Here's a search for the strain along [010] under uniaxial stress at which Al2Ga4As3P3 (P1) has a band gap of 1.73 eV (tolerance 0.02 eV). All runs are r2SCAN, done in the unnamed code. We can only run at -3, -2, -1 and 0 %, which means the closest match among those is the best we can report.

First run: −2 %, giving 1.49 eV.

The value is below the target, but a single run doesn't show the direction. A second run at −3 % gives 1.35 eV.

From the last two runs, a linear estimate gives about −0.3 %. The next run is at 0 %, the closest setting available, and it gives 1.73 eV.

Good enough, as it's inside the tolerance, and the search ends there.